The task is to find the strain along [001] under uniaxial stress at which GaSb (zinc blende) has a volume per atom of 28.72 Å³. A deviation of 0.01 Å³ is allowed. Each run is a calculation with PET-MAD-S 1.6, done in UPET 0.3.1. The runs can be done at -3, -2, -1 and 0 %. No other settings are possible.

The first setting is 0 %. The value there is 28.90 Å³. The value so far is too high. We know that stretching a crystal usually gives it more volume. So the next setting is -1 %, on the side this points to. It gives 28.81 Å³.

Draw a straight line through the last two results. It meets the target near -2.0 %. We run at -2 %, the closest setting. The result is 28.71 Å³. That is within the tolerance, and no further run is needed.